**A crystal with a set mean nearest-neighbour distance, chosen from crystals of four elements**

This section searches 13 crystals of four elements for one whose mean nearest-neighbour distance is 2.8425 Å, within 0.0400 Å. Each candidate is calculated in turn with r2SCAN in VASP 6.6.1. The following table lists the candidates and their mean atomic masses, which are already known.

```
candidate   structure  mean atomic mass (u)
ZnAg2GeS4       I-42m                    60
Cu2HgSiTe4      I-42m                   108
MgCdHgTe3        C222                   120
CdSnSeS           R3m                    86
ZnCdGe4O10       Amm2                    39
Hf2NbSiC4        P3m1                    66
BaFe2P2O8         P-1                    34
TiW2MoO8           Cm                    53
GaIn3Sb3N        Amm2                    99
ZrHf2SiO8        C222                    50
Zn3GaAs2P       P-6m2                    64
LaSc2AlO6      P4/mmm                    35
Mg2SiSnAs4        I-4                    62
```

Earlier results for crystals of four elements show that those with a higher mean atomic mass mostly have a larger mean nearest-neighbour distance. This guides the choice of the next candidate.

1. Starting with TiW2MoO8, the calculation gives 1.9489 Å.
2. This is below the target, and MgCdHgTe3 is chosen next for its higher mean atomic mass of 120 u. It yields 2.8176 Å.

The search ends here, as this crystal is the one that was looked for.